**Strain along [001] under uniaxial stress needed for the target transverse strain of HfSi3O8 (C2)**

Using PBE in VASP 6.6.1, we search for the strain along [001] under uniaxial stress at which the transverse strain of HfSi3O8 (C2) equals −0.08 % within 0.01 %. At present, runs can be done only at -1.6, -0.8, +0.8 and +1.6 %.

At −0.8 %, the first run gives 0.06 %. It is known that a crystal that is stretched in one direction usually shrinks across it. With the value too high, the next setting is +1.6 %, and it gives −0.08 %. The result meets the target of −0.08 % within tolerance, and the search is complete.